Using the unnamed code with PBEsol, we search for the pressure at which TaCo3 (Cu3Au type) has a density of 13.29 g/cm³, to within 0.03 g/cm³. Runs can be done at -2, -1, 0, 0.3, 0.7, 1.5, 3, 5, 7.5 and 10 GPa, but not at any setting in between or beyond.

At 7.5 GPa, the first result is 13.18 g/cm³. So far the value is too low. Since pressure raises the density, the next setting to try is 10 GPa, which gives 13.29 g/cm³. This lies within the tolerance, and we stop here after two runs.